### Setting the density of TiNiO3 (R3c) through the biaxial strain in the (0001) plane

We want to know at which biaxial strain in the (0001) plane the density of TiNiO3 (R3c) comes to 5.06 g/cm³, give or take 0.01 g/cm³. The calculations were done with PET-OMat-S in UPET. I should say that runs are possible at -2, -1, 0, +1 and +2 % and at nothing in between.

I started at 0 %, which gave 4.94 g/cm³. Up to now the value is too low. It is known that stretching a crystal usually lowers its density. Following that, the search moves on to −2 %, where the result is 5.06 g/cm³. That meets the target within the tolerance, so there was no need to go further. In all, the search used two runs.